# Matching a target mean nearest-neighbour distance within a set of crystals of three elements

We have 11 crystals of three elements and want the one with a mean nearest-neighbour distance of 2.5605 Å, allowing 0.0400 Å. The mean nearest-neighbour distance is calculated with PBEsol in GPAW for one candidate at a time. The table below lists the mean atomic mass of each candidate, which is already known.

```
candidate,structure,mean atomic mass (u)
VCrP8,C2,35.07
ZrSiO4,Cmmm,30.55
SrCaSi4,P2/c,40.01
BaInAs,P6_3/mmc,109.02
ZrWSi4,F222,64.57
Cs2PbCl6,Fm-3m,76.19
MnFe4Co3,P4/mmm,56.89
Be3NF3,Pm-3m,14.01
Ti2TaN3,R32,53.12
Na6SiS,P-6m2,24.76
NaAuTe4,P2/c,121.73
```

For crystals of three elements, a higher mean atomic mass mostly goes with a larger mean nearest-neighbour distance, according to earlier results. This helps us decide which candidate to try. Starting with BaInAs, we get a mean nearest-neighbour distance of 3.0353 Å. Too high. Next is ZrWSi4, whose mean atomic mass is lower, at 64.57 u. Its result is 2.5514 Å. The result is within the tolerance, and this crystal is the one the search was after.